For SiGe2SnO8 (Cmmm), the strain along [010] under uniaxial stress is sought at which an effective hole mass of 1.427 mₑ is obtained, with a tolerance of 0.004 mₑ. All runs were carried out with LDA in SIESTA. The structures used here were obtained from a previous relaxation with r2SCAN. Runs are possible at -1.6, -0.8, 0, +0.8 and +1.6 % only, and no other settings were considered.

Starting at 0 %, the calculation yields 1.379 mₑ. This value is too low. Since a single run does not show in which direction the setting must be changed, a second calculation is performed at -1.6 %, which gives 1.336 mₑ. A straight line through the last two results reaches the target at about +1.79 %. The nearest available setting, +1.6 %, gives 1.424 mₑ. This is within the tolerance of the target, 1.427 mₑ, and the search was ended after three runs.